### Screening crystals that contain zirconium for a target density

Target: a density of 4.2 g/cm³, within 0.3 g/cm³. Candidates: 12 crystals that contain zirconium. Method: PBEsol in VASP, one candidate per run.

The mean atomic mass is known for every candidate. It is listed below.

| candidate | structure | mean atomic mass (u) |
|---|---|---|
| Zr4Hf3N7 | C2/m | 71 |
| ZrSi | zinc blende | 60 |
| ZrHf3CN | Amm2 | 109 |
| ZrHfW2Mo2 | Imm2 | 138 |
| ZrMoCS | P3m1 | 58 |
| ZrPtGe2 | Pmn2_1 | 108 |
| ZrHfPb2O6 | Imm2 | 78 |
| SrCaZr2O6 | Pmm2 | 41 |
| ZrHfCo3NiSi4 | P2 | 62 |
| Zr2TiSnO8 | C222 | 40 |
| BaSrZr2O6 | Cmmm | 50 |
| Zr3TiS8 | I-42m | 48 |

Earlier results for crystals that contain zirconium show that a higher mean atomic mass mostly goes with a higher density. This guides the choice.

We start with ZrPtGe2. It gives 10.3 g/cm³. This is too high, so a crystal with a lower mean atomic mass is next: Zr3TiS8, with 48 u. It gives 4.0 g/cm³. It meets the target within the tolerance. The search ends after two runs.